Using PBEsol in GPAW 26.7.0, I searched for the biaxial strain in its plane at which the ionisation energy of CdPSe3 (single layer) equals 5.64 eV, within a tolerance of 0.01 eV. As it stands, we can compute results at 0, +1, +2 and +4 % and at no other settings.

The calculation at 0 %, the first of the series, gave 5.60 eV.

+2 % was tried next, because the first run, made at the end of the range of settings, gave a value that was too low and left candidates on one side only. It gave 5.67 eV.

A linear estimate from the last two runs places the target at about +1.1 %. I ran the nearest available setting, +1 %, and obtained 5.64 eV.

With this result the target is met within the tolerance, after three runs.